One at a time, 11 crystals of space group R3m are calculated with PBE in VASP until one gives a density of 6.087 g/cm³ within 0.200 g/cm³. The table below lists the known mean atomic mass of every candidate.

```
candidate    mean atomic mass (u)
Mg2Cd3S5                       55
Cd3Pt2Sn                      141
AlCuS2                         39
SnPb6Te6Se                    158
Si6PbC                         48
Cd2BiCl                       117
ZrCrCN                         42
Al4InN5                        29
Ca2MgZn2O5                     32
LiFe3Co3Si4                    42
NiAgAsCl                       69
```

Within crystals of space group R3m, previous results link a higher mean atomic mass mostly to a higher density. The next candidate is chosen with this in mind. The calculation for Cd3Pt2Sn comes first and returns 10.447 g/cm³. Next is Si6PbC, whose mean atomic mass of 48 u is lower. Its result is 4.133 g/cm³. The linear estimate for mean atomic mass is about 77 u. Of the remaining candidates, NiAgAsCl (69 u) is nearest and returns 6.157 g/cm³. This identifies the crystal sought, which concludes the search.